Target: a shortest interatomic distance of 1.937 Å (within 0.001 Å) for BP (zinc blende). The biaxial strain in the plane normal to [111] is varied and each setting is calculated with r2SCAN in the unnamed plane-wave code. The answer is limited to the computed settings, which are -1.76, 0, +1.02 and +4.1 %.

At 0 %, the starting point, the result is 1.964 Å. So far the value is too high. It is known that stretching a crystal usually moves its atoms apart. Accordingly -1.76 % is tried next and yields 1.938 Å. This satisfies the tolerance. No more settings are tried.